**Tuning the maximum zone-centre phonon frequency without LO shift of Al4GaP5 (I-4m2) by biaxial strain in the (001) plane**

This search looks for the biaxial strain in the (001) plane at which Al4GaP5 (I-4m2) has a maximum zone-centre phonon frequency without LO shift of 470.7 cm⁻¹, within 0.8 cm⁻¹. Each run uses PBE in VASP. Runs are available only at -1, -0.5, 0, +0.5 and +1 %.

At 0 %, the first run gives 466.8 cm⁻¹.

The value is below the target. The direction is not yet known. A second run at +1 % gives 458.6 cm⁻¹.

A straight line through the last two runs reaches the target at about -0.48 %. The nearest available setting is -0.5 %. It gives 470.9 cm⁻¹.

The target of 470.7 cm⁻¹ is reached within the tolerance. The search ends here after three runs.